At which strain along [010] under uniaxial stress would the mean nearest-neighbour distance of FeCoNiPt (Pmmm) come to 2.537 Å, within 0.001 Å? This was determined by PBEsol calculations in VASP 6.6.1. Runs were possible only at the following settings: -1.5, -0.75, 0, +0.75 and +1.5 %.

Starting at 0 %, the calculated value was 2.542 Å. The run left the value too high. As stretching a crystal usually moves its atoms apart, the setting was moved to -0.75 %, and the result was 2.537 Å. The result lay close enough to the target of 2.537 Å, so the search stopped here.